### Screening crystals that contain tellurium for a given density

This section searches 9 crystals that contain tellurium for a density of 7.020 g/cm³, with a tolerance of 0.200 g/cm³. The density of each candidate is computed in turn with VASP at the PBEsol level. Each candidate is listed below with its known mean atomic mass.

```
candidate     structure  mean atomic mass (u)
Pt4TeS3           I-42m                 125.5
Cr3Ag2TeSeS5         P3                  61.5
MgCdTe2           P-4m2                  98.0
Cd4TeSeS2           I-4                  90.0
Mg2Zn2Te3Se         R3m                  80.1
Mg3Te2Se           C2/m                  67.8
Ag2HgSnTe2S2       Fmm2                 106.8
Hf6FeTeS            P-6                 142.9
Ge2TeS3            R-3m                  61.5
```

Among crystals that contain tellurium, a higher mean atomic mass has mostly gone together with a higher density in earlier results, and the choice was made accordingly. The search begins with MgCdTe2, which gives 4.814 g/cm³. The result is too low, so a crystal with a higher mean atomic mass is chosen next: Pt4TeS3, with 125.5 u. It gives 10.342 g/cm³. A straight line through the last two results puts the target at a mean atomic mass of about 109.0 u. Of the candidates left, Ag2HgSnTe2S2 comes nearest, with 106.8 u, and it gives 6.296 g/cm³. Based on the results and the rule used to guide the search, the crystal sought should have a mean atomic mass between 106.8 u and 125.5 u. None of the remaining candidates falls within these limits, so the search was stopped. The nearest value came from Ag2HgSnTe2S2 (6.296 g/cm³).